The question here is at which share of Se replaced by Te the mean nearest-neighbour distance of PbSe (rock salt) reaches 3.051 Å, within 0.008 Å, and calculations with PBEsol in VASP 6.6.1 are used to answer it. The search is confined to the settings 0, 25, 50, 75 and 100 %, since these are the only ones at which a run can be made.

Starting at 100 %, one obtains 3.221 Å. The search began at an end of the available settings, where the result proved too high. With every remaining option on the opposite side, the natural next step was 75 %, and it produced 3.182 Å. The direction was right but the step too small, so the next run is made further on, at 50 %, and gives 3.140 Å. The change was in the right direction but fell short, and a run at 25 %, further along, gives 3.100 Å. Moving on in the same direction, as the last step did not go far enough, we reach 0 %, where the calculation gives 3.053 Å. This lies within the tolerance, and the search ends here.